We look for the share of As replaced by Sb at which AlAs (rock salt) has a volume per atom of 18.946 Å³. A deviation of up to 0.300 Å³ is accepted. The calculations use r2SCAN in VASP. Calculations are available only at 0, 25, 50, 75 and 100 %.

The first run is at 50 %. It gives 21.023 Å³.

The value so far is too high. The direction of change is not yet known. A run at 25 % is made to find it. It gives 19.657 Å³.

The value moved toward the target without reaching it. The search continues in the same direction at 0 %. It yields 18.175 Å³.

The search ends without a match. The target 18.946 Å³ falls between the results of the neighbouring settings 0 % and 25 %. Neither lies within the tolerance. The best of the two is 25 %, at 19.657 Å³. Interpolating linearly, the target would be reached near 13 %.